I used PBEsol in GPAW 26.7.0 to find which of 10 crystals of three elements reaches a formation energy of -0.583 eV/atom. The tolerance was 0.090 eV/atom, and each run covered one candidate.

From earlier calculations we have the volume per atom for each candidate:

| candidate | structure | volume per atom (Å³) |
|---|---|---|
| CaTiO3 | R3m | 11.533 |
| NaLi2As | Heusler | 16.402 |
| InAlSb2 | R3m | 31.570 |
| NaCuO | P4/mmm | 13.999 |
| AlIn3Au2 | Cmmm | 21.790 |
| AuBiS2 | P3m1 | 26.326 |
| Cu3SbS4 | Pmm2 | 19.284 |
| La2AlAs3 | P-6m2 | 25.439 |
| Si3SnO8 | C2 | 15.363 |
| Pt2SiPb | Pmc2_1 | 19.351 |

Among crystals of three elements, a larger volume per atom mostly goes with a higher formation energy. That is what earlier results show. It guided my choice here. CaTiO3 came first. Its formation energy is -3.170 eV/atom. The result is below the target. I moved to a crystal with a larger volume per atom, AuBiS2 with 26.326 Å³. It comes out at 0.027 eV/atom. A straight line through the last two points suggests a volume per atom of about 23.503 Å³. So I took AlIn3Au2, at 21.790 Å³, the closest remaining match. That gives -0.282 eV/atom. The last two results, on a straight line, reach the target at a volume per atom near 17.371 Å³. Among the candidates left, NaLi2As is nearest with 16.402 Å³. It comes out at -0.591 eV/atom. This is the one. The search among the crystals stops here.